### Searching among crystals of space group R3m for a particular minimum direct gap

Which of 10 crystals of space group R3m has a minimum direct gap of 1.54 eV, within 0.08 eV? I calculated the minimum direct gap with PBE+U in VASP, one candidate at a time. I started from earlier calculations, which provide the volume per atom of every candidate, as listed below.

| candidate | volume per atom (Å³) |
|---|---|
| PbTiO3 | 12.9 |
| Zn4TeSe3 | 24.7 |
| V2MnCoBi2 | 17.8 |
| Zn4Se3O | 20.2 |
| BaCeO2F2 | 17.1 |
| V2MnCoP2 | 12.9 |
| HfTiPb2O6 | 13.7 |
| V2MnCoSb2 | 16.5 |
| V2MnCoAs2 | 14.2 |
| Zn2TeS | 24.4 |

Among crystals of space group R3m, earlier results suggest that a larger volume per atom mostly goes with a smaller minimum direct gap. That gave me a way to choose.

1. I started with HfTiPb2O6, which gives 2.92 eV.
2. The result is above the target, so I picked Zn4Se3O, whose volume per atom is larger at 20.2 Å³. It gives 0.20 eV.
3. Fitting a straight line to the last two results suggests a volume per atom of about 17.0 Å³. The nearest remaining candidate, BaCeO2F2 with 17.1 Å³, gives 2.27 eV.
4. Drawing a straight line through the last two results, I expect the target near a volume per atom of 18.2 Å³. The closest candidate left is V2MnCoBi2, at 17.8 Å³, which gives 0.77 eV.

After four runs, the search ends without a match. Going by the results so far and the rule I used to steer the search, the crystal I was after should have a volume per atom between 17.1 Å³ and 17.8 Å³. Yet none of the candidates I had not tried falls in that range. The closest I came was BaCeO2F2, at 2.27 eV.